Tuning the bulk modulus of ScAlN2 (R3m) by strain along [1-100] under uniaxial stress

The bulk modulus of ScAlN2 (R3m) should reach 169.9 GPa within 0.4 GPa. The strain along [1-100] under uniaxial stress is varied to find the point. Method: PBEsol, program: Quantum ESPRESSO 7.5. The choice is limited to -1.6, -0.8, 0, +0.8 and +1.6 %. Runs at other settings are not possible.

At +0.8 %, the first calculation gives 164.3 GPa.

The value lies below the target. A second run at -0.8 % should show the direction. It gives 168.4 GPa.

The last two points on a straight line give about -1.39 % for the target. The run goes to -1.6 %, the nearest option, and gives 170.1 GPa.

This lies within the tolerance. The search ends.

Each run from the steps above is listed here. The order is the order of the runs.

```
strain (%)  bulk modulus (GPa)
0.8                      164.3
-0.8                     168.4
-1.6                     170.1
```